Sought is the shear strain between [0001] and [1-100] at which SiC (R3m) has a minimum direct gap of 2.719 eV (within 0.009 eV). Calculations with PBE+D3(BJ) in SIESTA are used for this. The crystal structures had been relaxed with LDA before these calculations. Runs may be carried out at 0, +1.2, +2.4 and +3.6 %, and at no other settings.

First, +1.2 % is tried. This gives 2.787 eV. This lies above the target. To see which way to go, a second run is made at +3.6 %, which gives 2.699 eV.

The target lies between the results at +1.2 % and +3.6 %, so +2.4 % is tried next. It gives 2.745 eV. A setting that meets the tolerance was not found. The results at +2.4 % and +3.6 %, which are neighbours among the available settings, lie on either side of 2.719 eV, and the one at +3.6 % is closest, with 2.699 eV. By linear interpolation, 2.719 eV would be reached at about +3.1 %.